Exercise: finding a wanted electron affinity among films that contain hafnium

The task is to find, among 13 films that contain hafnium, a crystal with an electron affinity of 2.529 eV, within 0.100 eV. The electron affinity is computed for one candidate after another, using PBEsol in VASP 6.6.1. For each candidate, the band gap is known from earlier work. We list them here.

| candidate | crystal structure | film | band gap (eV) |
|---|---|---|---|
| Hf2AgN3(11-20) | R-3m | 4.9 Å | 0.21 |
| Y2Hf2O7(010) | C2/m | 9.4 Å | 3.58 |
| Hf3Ge2O10(001) | – | 8 Å, Ge at the surface | 2.53 |
| BaLa2HfO6(001) | – | 9 Å, La at the surface | 3.01 |
| HfGeO4(010) | Cmmm | 13.3 Å | 1.38 |
| HfTiSe4(110) | I4_1/amd | 9.3 Å | 0.76 |
| ZrHfSO3(010) | – | 10 Å, S at the surface | 2.35 |
| Cs2HfCl6(111) | Fm-3m | 5.9 Å | 4.28 |
| HfWN2O2(010) | Pc | 15.1 Å | 1.61 |
| Zr3Hf2O10(100) | – | 9 Å, Hf at the surface | 3.23 |
| MgHf2O5(001) | Cmcm | 5.2 Å | 3.28 |
| HfPtGe(110) | half-Heusler | 4.3 Å | 0.20 |
| HfMoO5(100) | Pmn2_1 | 9.6 Å | 1.51 |

Earlier results for films that contain hafnium show a trend. Those with a larger band gap mostly have a smaller electron affinity. We use this to guide the choice. The first candidate is ZrHfSO3(010). Its electron affinity comes out as 4.636 eV. The result exceeds the target. The next candidate should have a larger band gap. We take Cs2HfCl6(111), whose band gap is 4.28 eV, and obtain 2.564 eV. The result agrees with the target 2.529 eV within the tolerance. The search ends with this crystal after two runs.